## Adjusting share of Sn replaced by Ge to reach a chosen lattice parameter b in Sn5Se3S7 (single layer)

Aim: find the share of Sn replaced by Ge at which the lattice parameter b of Sn5Se3S7 (single layer) reaches 30.755 Å, within 0.100 Å. Calculations with PET-OMat-S in UPET answer this. Runs are possible only at 0, 40, 60, 80 and 100 %.

The search starts at 0 %. The result is 32.414 Å. Run 1 was at an end of the available range. The value was too high. The search continues on the one remaining side. Setting 40 % gives 31.637 Å. A straight line through the last two runs reaches the target at about 85 %. The nearest available setting is 80 %. It gives 30.754 Å. This is within the tolerance. The search ends.